### Target shear modulus: a search through crystals that contain iodine

Goal: among 15 crystals that contain iodine, a crystal with a shear modulus of 18.87 GPa (within 0.70 GPa). Each candidate was run singly with PBE in Quantum ESPRESSO. The table below records the mean nearest-neighbour distance of the candidates, taken from earlier calculations.

```
candidate	mean nearest-neighbour distance (Å)
LaIO (P4/nmm)	2.7691
BaI2 (fluorite)	3.6174
K2ReI6 (Fm-3m)	3.0397
Na4H3I (Pm-3m)	2.8473
Rb5ICl4 (P4/mmm)	3.3977
NaLaPI (P4/mmm)	3.0242
CaAg2IN (P4/mmm)	2.5077
KTlI2 (P-3m1)	3.5778
Na4HI3 (Pm-3m)	3.1746
K4IF3 (Pm-3m)	3.0973
CsTlI2 (P-3m1)	3.6817
Li4PbSe2I2 (P4/mmm)	2.6999
NaLaAsI (P4/mmm)	3.0859
NaLi3I4 (Pm-3m)	3.0876
CsTlICl (P4mm)	3.2696
```

Guide for the choice: in earlier results for crystals that contain iodine, those with a larger mean nearest-neighbour distance mostly had a lower shear modulus.

Run 1 was on LaIO. The shear modulus came to 10.22 GPa. Too low, so a crystal with a smaller mean nearest-neighbour distance was taken next: CaAg2IN (mean nearest-neighbour distance 2.5077 Å). It gave 22.55 GPa. Fitting a straight line to the last two results pointed to a mean nearest-neighbour distance of about 2.5857 Å. Next was Li4PbSe2I2, with 2.6999 Å, the nearest available. Result: 11.30 GPa. The search ended without a match. The results so far and the rule guiding the search indicated that the wanted crystal should have a mean nearest-neighbour distance between 2.5077 Å and 2.6999 Å, but none of the untried candidates fell in that range. The closest result was that of CaAg2IN, at 22.55 GPa.